Which of 13 crystals of three elements has a band gap of 3.766 eV, within 0.200 eV? We calculated the band gap with RPBE in GPAW 26.7.0, one candidate at a time. The structures entering these calculations had been optimized with PBE.

Below, each candidate is listed together with its known mean atomic mass.

| candidate | mean atomic mass (u) |
|---|---|
| MoSO (half-Heusler) | 48 |
| ZnNiBi2 (P-3m1) | 136 |
| Cd3CoS4 (Amm2) | 66 |
| AlGaO3 (R3c) | 29 |
| Hg4Se3S (Cm) | 134 |
| Ti3CO8 (P3m1) | 24 |
| Ga5As2P3 (R3m) | 59 |
| NiCu2Sn (Cmcm) | 76 |
| YV3O6 (R3) | 34 |
| TaWC2 (R-3m) | 97 |
| ZrHf3O8 (I-42m) | 63 |
| KAsF6 (R-3) | 29 |
| GePb3C2 (P3m1) | 120 |

The choice of candidates was guided by earlier results for crystals of three elements, in which a higher mean atomic mass mostly goes with a smaller band gap.

The calculation for MoSO, taken first, gives 0.408 eV. The value lies below the target. The next candidate, AlGaO3, has a lower mean atomic mass of 29 u and gives 3.711 eV. As this value matches the target within the tolerance, the search ends with this crystal, after two runs in total.